Among 10 crystals of three elements, one is sought whose minimum direct gap is 2.762 eV, within 0.090 eV. Each candidate is calculated in turn, using PBE in GPAW 26.7.0.

The mean atomic mass is already known for all candidates. It is given in the table below.

```
candidate     structure  mean atomic mass (u)
Mg4ZnO5            I4/m                 24.26
CsSn2Cl5         I4/mcm                 68.45
NbCuO3             C2/m                 40.89
Zr3TiO8            C222                 37.46
NaSbO3           P4/mbm                 38.55
NbCoPb     half-Heusler                119.68
Cu7AuO4            C2/m                 58.82
HfSnO4             C2/m                 60.20
SnSiO4           P6_3mc                 35.13
Mg2GeO4           P-3m1                 26.46
```

Earlier results for crystals of three elements show that those with a higher mean atomic mass mostly have a smaller minimum direct gap. This guides the choice.

First, Mg2GeO4 is calculated. The result is 3.284 eV. The result is too high. The next candidate is NaSbO3, with a higher mean atomic mass of 38.55 u. It gives 1.536 eV. On a straight line through the last two points, the target lies at a mean atomic mass of about 30.07 u. SnSiO4, with 35.13 u, is nearest among those left. Its result is 2.790 eV. This crystal fits. Three runs were made in all.